The task is to find, among 13 crystals of three elements, a crystal with a band gap of 2.2 eV, to within 0.2 eV. Each candidate is calculated separately with HSE06 in VASP 6.6.1. The atomic positions and cell shapes had already been relaxed with PBEsol. The present calculations start from those structures. We start from what is known. The following table lists the mean atomic mass of each candidate.

| candidate | mean atomic mass (u) |
|---|---|
| CdSiAs2 (I-42d) | 73 |
| K2HfF6 (C2/c) | 41 |
| MnCdTe2 (Cm) | 106 |
| ZrSnO3 (cubic perovskite) | 52 |
| Cu2TeS (Cm) | 72 |
| MgIn2S4 (spinel) | 55 |
| K2NiO2 (I4/mmm) | 34 |
| Ca2VN3 (C2/c) | 29 |
| Ge2Bi2Se5 (Cm) | 106 |
| Mg2ZnO3 (P-3m1) | 27 |
| Ga3InP4 (P-4m2) | 56 |
| LiTlSe2 (I-42d) | 92 |
| LiAuCl2 (P4/mmm) | 69 |

A trend from earlier results guides the choice. Among crystals of three elements, those whose mean atomic mass is higher mostly have a band gap that is smaller. The search opens with K2NiO2, whose band gap turns out to be 3.6 eV. Too high. To bring the value down, we move to a higher mean atomic mass. The next candidate is ZrSnO3 with 52 u, and it gives 2.7 eV. Drawing a straight line through the last two results, we expect the target near a mean atomic mass of 62 u. The closest remaining candidate is Ga3InP4 at 56 u, and it gives 2.2 eV. That value is near enough to the target, and we stop here with this crystal.